## Searching among films that contain magnesium for a wanted surface energy

The task is to find, among 12 films that contain magnesium, one whose surface energy is 0.27 J/m², within 0.06 J/m². Candidates are calculated one after another with PET-OMAD-S in UPET. The table below lists the mean nearest-neighbour distance for each candidate, taken from earlier calculations.

| candidate | crystal structure | film | mean nearest-neighbour distance (Å) |
|---|---|---|---|
| Mg3ZnO4(11-20) | R-3m | 6.0 Å | 2.00 |
| MgZnO2(11-20) | R3m | 6.5 Å | 1.90 |
| MgAu(110) | CsCl type | 11.5 Å | 2.79 |
| CaMgTe2(11-20) | P3m1 | 4.7 Å | 2.95 |
| MgAlGaO4(11-20) | R3m | 6.3 Å | 1.86 |
| Mg2SeS(100) | Pmmn | 9.4 Å | 2.54 |
| MgHfN2(110) | I-42d | 8.6 Å | 2.02 |
| MgSnN2(11-20) | P3m1 | 6.8 Å | 2.01 |
| Mg4CdS5(100) | I-4m2 | 6.0 Å | 2.40 |
| SrMg(110) | CsCl type | 17.8 Å | 3.49 |
| YMgRu(010) | Cmcm | 4.5 Å | 2.72 |
| BaMgSi(100) | P4/nmm | 9.2 Å | 2.90 |

For films that contain magnesium, earlier results show that the surface energy is mostly lower where the mean nearest-neighbour distance is larger. We let this guide the search. For MgSnN2(11-20), the first crystal calculated, the surface energy is 1.40 J/m². That result is too high, so a crystal with a larger mean nearest-neighbour distance comes next: CaMgTe2(11-20), whose mean nearest-neighbour distance is 2.95 Å. It gives 0.15 J/m². From the last two results, a linear estimate places the target at a mean nearest-neighbour distance of about 2.86 Å. Among the candidates left, BaMgSi(100) with 2.90 Å is nearest. It gives 0.73 J/m². The search ends here without a match. Going by the results so far and the rule that guided the search, the crystal we want should have a mean nearest-neighbour distance between 2.90 Å and 2.95 Å, but none of the untried candidates falls in that range. The closest result came from CaMgTe2(11-20), at 0.15 J/m².